The density of Zr2Si2SO7 (Cm) as a function of share of Zr replaced by Sn: work so far

Using MACE-MPA-0 in MACE 0.3.16, we search for the share of Zr replaced by Sn that brings the density of Zr2Si2SO7 (Cm) to 4.323 g/cm³, accepting any result within 0.020 g/cm³. The setup allows runs at 0, 25, 50, 75 and 100 % only, and nothing in between.

A first run at 100 % yields 4.535 g/cm³. The first run already used the setting at the end of the range, and its value came out too high. Only settings on one side remain, so the next run used 75 %, which gave 4.415 g/cm³. A linear estimate from the two most recent runs gives about 56 %. The nearest available setting is 50 %, which yields 4.322 g/cm³. The value is within the tolerance, and we stopped the search at this point, after three runs in total.